# A prescribed change in volume per atom for NaBiS2 (P4/mmm) and the pressure required to reach it

It is asked at which pressure the change in volume per atom of NaBiS2 (P4/mmm) reaches -3.1 %, within 0.2 %. The question is answered by calculations with r2SCAN in VASP 6.6.1. The settings open to calculation are restricted to 1, 2, 3 and 4 GPa.

A value of -4.3 % results from the first run, at 3 GPa. Because the value is too low and the direction of the required change is not yet known, a second calculation is performed at 4 GPa. The result is -5.5 %. A linear estimate from the last two runs places the target at about 2.0 GPa. The run is therefore made at 2 GPa, the nearest available setting, and yields -3.0 %. This value lies within the tolerance of the target, so the search is concluded after three runs.